We search 8 crystals that contain hafnium for a formation energy of -1.9145 eV/atom within 0.0500 eV/atom, running PET-MAD-S 1.6 in UPET 0.3.1 for one candidate after another. Known values of volume per atom from earlier calculations are collected here for all candidates.

<table>
<tr><th>candidate</th><th>volume per atom (Å³)</th></tr>
<tr><td>HfPtSi2 (Pmn2_1)</td><td>15.381</td></tr>
<tr><td>ZrHf5C2N4 (Cmmm)</td><td>12.030</td></tr>
<tr><td>HfNbCN (P3m1)</td><td>11.435</td></tr>
<tr><td>ZrHfTi2N4 (Cm)</td><td>10.810</td></tr>
<tr><td>Hf2NbN3 (P-3m1)</td><td>11.402</td></tr>
<tr><td>ScHfB2 (Pmc2_1)</td><td>13.123</td></tr>
<tr><td>ZrHf5N6 (P-62m)</td><td>11.598</td></tr>
<tr><td>Hf3W4Si5 (Cm)</td><td>16.529</td></tr>
</table>

Among crystals that contain hafnium, a larger volume per atom has mostly gone with a higher formation energy in earlier results. The search uses this to pick candidates. We start with ScHfB2. Its formation energy comes out as -0.7160 eV/atom. Since the value is too high, we choose ZrHfTi2N4, whose volume per atom is smaller at 10.810 Å³. The result is -1.9398 eV/atom. With this result, the sought crystal is found and the search is complete.